Among 12 crystals that contain selenium, I search for a minimum direct gap of 1.995 eV within 0.060 eV, using r2SCAN+D3(BJ) in the unnamed plane-wave code for one candidate after another.

The table gives the mean nearest-neighbour distance of each candidate, taken from earlier calculations.

| candidate | mean nearest-neighbour distance (Å) |
|---|---|
| ZnSe (zinc blende) | 2.440 |
| MoSeS (Pnma) | 2.440 |
| H16Se2C11 (P-1) | 1.187 |
| In8Se5S3 (P3m1) | 2.598 |
| Se2C (rutile) | 1.690 |
| Mo2Te3Se (P3m1) | 2.658 |
| ZrSe2 (R3m) | 2.708 |
| ZrSe2 (R-3m) | 2.689 |
| GaHgSeS (P-6m2) | 2.450 |
| WMo3Se8 (P-6m2) | 2.526 |
| Sb2TeSe2 (R-3m) | 2.873 |
| GeAsSe (Pnna) | 2.391 |

My choice was guided by earlier results for crystals that contain selenium. In these, a larger mean nearest-neighbour distance mostly comes with a smaller minimum direct gap.

For MoSeS, the first candidate, I get 1.499 eV. That is too low, so I take a crystal with a smaller mean nearest-neighbour distance next: GeAsSe, with 2.391 Å. It gives 1.968 eV. With this result, the search is complete. This is the crystal I was after.